At which biaxial strain in the (0001) plane does the in-plane stress of Zn3Hg3SeS5 (P3m1) come to 0.82 GPa, within 0.20 GPa? To answer this, WC calculations are run in SIESTA at several settings. No run can be made at settings other than -2, -1, +1 and +2 %.

A first run is made at -1 %. It gives -0.94 GPa. A result that is too low can be corrected with a known relation, namely that more stretching needs more tensile stress. Following it, the search continues at +2 %, which gives 1.82 GPa. The last two results define a straight line that reaches the target at about +0.9 %. Since the closest setting available is +1 %, the next run uses it and gives 0.93 GPa. This result is within the tolerance, so the search ends here.